### Finding the share of Zn replaced by Mg that gives Zn3CdTe4 (Pm) the wanted band gap

The question here is at which share of Zn replaced by Mg the band gap of Zn3CdTe4 (Pm) reaches 1.5 eV, within 0.1 eV. We answer it with rev-vdW-DF2 calculations in VASP 6.6.1. Before these calculations, all structures were relaxed with PBEsol. The available settings are 0, 33.3, 66.7 and 100 %, and no others can be run.

The first result, at 0 %, is 0.9 eV.

The first run already used the setting at one end of the range, and the result came out too low. That leaves only the settings on one side, so the next run uses 66.7 %, which gives 1.5 eV.

The target of 1.5 eV is met within the tolerance, and the search ends here.